The goal is a minimum direct gap of 1.918 eV, within 0.100 eV. The candidates are 9 crystals of space group I-4. We calculate them one after the other with LDA, using GPAW. Structure relaxation was a separate step. It used another method, PBE. We already know the mean atomic mass of all candidates. The table gives it.

```
candidate,mean atomic mass (u)
Ga2HgTe4,121.5
ZnGa2Te4,102.2
Hf5GeN8,76.9
LiGeBO4,22.1
ZrHfGe2O8,45.2
Hf5SiN8,73.8
AlIn4P5,64.1
SiGe5N8,35.9
GaInHgTe4,127.9
```

Among crystals of space group I-4, the minimum direct gap is mostly smaller where the mean atomic mass is higher. This is known from earlier results. We choose candidates with it in mind.

1. For LiGeBO4, the first candidate, the minimum direct gap is 4.796 eV.
2. The result is too high. Next comes a crystal with a higher mean atomic mass. We take ZnGa2Te4 (102.2 u) and get 0.862 eV.
3. A straight line through the last two results puts the target at a mean atomic mass of about 80.7 u. Of the crystals left, Hf5GeN8 comes nearest, with 76.9 u. It gives 1.862 eV.

This matches the target of 1.918 eV. The search ends here.